The task was to find a crystal with an elastic constant C44 of 14 GPa, within 2 GPa, among 12 crystals of space group P3m1. Calculations used PET-OMAD-S in UPET 0.3.1, one crystal after another. We started from earlier results. The table gives the mean nearest-neighbour distance for each candidate.

| candidate | mean nearest-neighbour distance (Å) |
|---|---|
| Mg2Zn3CdSe5S | 2.4779 |
| NbSiGeC | 2.0946 |
| Ga2InN3 | 1.9708 |
| Sc3GaIn4N8 | 2.0824 |
| Ti8VAlC3N3 | 2.1789 |
| AlB3P4 | 2.0161 |
| Pb2SeS | 2.9152 |
| Si3Ge3PbC | 2.2504 |
| TaSi5C6 | 1.9100 |
| AlGaInP3 | 2.3861 |
| HfTi2SiC4 | 1.9794 |
| Ga2InSb3 | 2.6738 |

Among crystals of space group P3m1, a larger mean nearest-neighbour distance had mostly gone with a lower elastic constant C44 in earlier results. We used this to choose. The first candidate was AlB3P4. Its elastic constant C44 came out as 73 GPa. The result was above the target. We chose Pb2SeS, whose mean nearest-neighbour distance was larger at 2.9152 Å. It gave 13 GPa. That result lay within the tolerance. This was the crystal looked for, found after two runs.